We are given 12 aluminium vacancies in crystals that contain phosphorus and wish to find one whose defect formation energy lies within 0.09 eV of 4.04 eV. The defect formation energy is computed for a single candidate at a time, with PET-OMat-S in UPET.

Earlier calculations have provided the maximum shift of a host atom for every candidate. These are collected in the following table.

```
candidate   crystal structure                                               defect  max. shift of a host atom (Å)
Al2AsP                    R3m  Al vacancy (next to 3 As and 1 P), cell of 51 atoms                            0.3
Al3GaIn2P6                 Cm           Al vacancy (site 1 of 2), cell of 35 atoms                            0.4
Al4AsP3                 P-43m                         Al vacancy, cell of 31 atoms                            0.2
Al4Sb3P                 P-43m                         Al vacancy, cell of 31 atoms                            0.4
Al3InP4                  Amm2           Al vacancy (site 2 of 2), cell of 31 atoms                            0.1
AlGaInP3                 P3m1           Al vacancy (site 2 of 2), cell of 35 atoms                            0.1
Al4InAs2P3                R3m           Al vacancy (site 1 of 4), cell of 39 atoms                            0.4
AlGa3As3P                Amm2                         Al vacancy, cell of 31 atoms                            0.3
AlIn3As2P2                 Pm                         Al vacancy, cell of 31 atoms                            0.4
Al2Ga3InP6              P-4m2                         Al vacancy, cell of 23 atoms                            0.1
AlB3Sb2P2                Cmm2                         Al vacancy, cell of 31 atoms                            0.4
Al6AsP5                    Pm           Al vacancy (site 2 of 6), cell of 23 atoms                            0.1
```

We are guided by earlier results for aluminium vacancies in crystals that contain phosphorus: within this group, a larger maximum shift of a host atom mostly goes with a lower defect formation energy.

Take the Al vacancy in Al4AsP3 first. Its calculated defect formation energy is 4.94 eV. That is too high, so we turn to a crystal with a larger maximum shift of a host atom: the Al vacancy in Al2AsP, whose maximum shift of a host atom is 0.3 Å. It gives 4.09 eV. With this result we have found the crystal sought, and the search ends.